This search finds the pressure that gives BAs (zinc blende) a density of 5.143 g/cm³, within 0.020 g/cm³. Each run is a PBEsol calculation in CP2K. The accessible settings are limited to 0, 3, 6, 9 and 12 GPa.

A first calculation at 9 GPa returns 5.453 g/cm³. So far the result is too high. Because pressure raises the density, the search moves to 6 GPa. The result there is 5.354 g/cm³. A straight line through the two latest results meets the target near -0.4 GPa, so the next run uses 0 GPa and gives 5.136 g/cm³. That result meets the target of 5.143 g/cm³ within the tolerance. The search stops after three runs.